### A worked search: maximum zone-centre phonon frequency without LO shift across crystals that contain germanium

We have 8 crystals that contain germanium. We want one with a maximum zone-centre phonon frequency without LO shift of 370.94 cm⁻¹, give or take 10.00 cm⁻¹. Each candidate is calculated in turn, using LDA in CP2K 2026.2. The table below lists the volume per atom for each candidate. These values come from earlier calculations.

```
candidate             volume per atom (Å³)
SiGe (P-6m2)                        20.582
Si3GeSn2 (Imm2)                     23.864
GeSnO3 (Amm2)                       12.824
Tl2Ge2Br3Cl3 (P-4m2)                27.943
GeSnS2 (P4/mmm)                     20.905
ZrSiGe2 (P3m1)                      24.141
ZrSiGe2 (Pmm2)                      19.130
SiGe2Pb (P3m1)                      24.699
```

We can use a trend seen in crystals that contain germanium. Those with a larger volume per atom mostly have a lower maximum zone-centre phonon frequency without LO shift.

Our first calculation is for SiGe. It gives 473.66 cm⁻¹. Since the value exceeds the target, the next candidate should have a larger volume per atom. This is Si3GeSn2, at 23.864 Å³, which yields 443.80 cm⁻¹. Too high, so the next pick has a larger volume per atom. That is SiGe2Pb, at 24.699 Å³, and it comes out at 366.81 cm⁻¹. This crystal is the one we were looking for.